The density of BaAl2SnO6 (P4/mmm) is calculated at several values of pressure with rigid-ion Morse in LAMMPS, until it reaches 6.523 g/cm³ to within 0.020 g/cm³. Calculations are available only at 0, 4, 8 and 12 GPa.

The first run, at 0 GPa, gives 6.272 g/cm³.

At this stage the result is too low. It is known that pressure raises the density, so the search moved to 4 GPa, which gave 6.400 g/cm³.

A linear estimate from the last two runs puts the target at roughly 7.8 GPa. The closest setting available is 8 GPa, and it gives 6.519 g/cm³.

The result is within the tolerance, and no further runs are needed.